Setting the mean nearest-neighbour distance of Cs2PtBr6 (Fm-3m) by thickness of a film with (110) faces

Target: a mean nearest-neighbour distance of 2.770 Å for Cs2PtBr6 (Fm-3m), within 0.001 Å. Setting: thickness of a film with (110) faces. Method: r2SCAN in VASP. Runs can be done only at 3.8, 7.5, 11.3 and 15 Å, and at no other settings.

The first run, at 3.8 Å, gives 2.742 Å.

Run one used an extreme setting, and its value was too low. That leaves settings on one side only, and 11.3 Å comes next, giving 2.768 Å.

The result moved toward the target without reaching it, so 15 Å comes next. It gives 2.771 Å.

Close enough to 2.770 Å, so no further runs are needed.